**Search of crystals of four elements for a target reflectance at 589 nm**

Candidates: 10 crystals of four elements. The reflectance at 589 nm of each is calculated in turn with HSE06 in VASP until one reaches 13.2 % within 1.0 %.

For each candidate, minimum direct gap is already available from earlier calculations:

| candidate | minimum direct gap (eV) |
|---|---|
| La2ScAlO6 (R-3) | 6.195 |
| Rb2KNb3O9 (P3m1) | 4.309 |
| CuSiBiS (R3m) | 1.143 |
| MgGe2SeS2 (I4/mmm) | 0.879 |
| CuSiPS (R3m) | 1.867 |
| Mg5HgSe2S4 (P3m1) | 2.237 |
| ScAg2BiS4 (P2/m) | 2.225 |
| AlGaCu2Se4 (I-4) | 1.817 |
| ScAg2SbS4 (P2/m) | 1.631 |
| Sr2TaAlO6 (Fm-3m) | 5.212 |

Guide for crystals of four elements: a larger minimum direct gap mostly means a lower reflectance at 589 nm, according to earlier results. The search starts with Mg5HgSe2S4, which gives 14.6 %. The result is above the target, so the next candidate has a larger minimum direct gap: Rb2KNb3O9, at 4.309 eV. It gives 12.7 %. This is the crystal sought, and the search ends.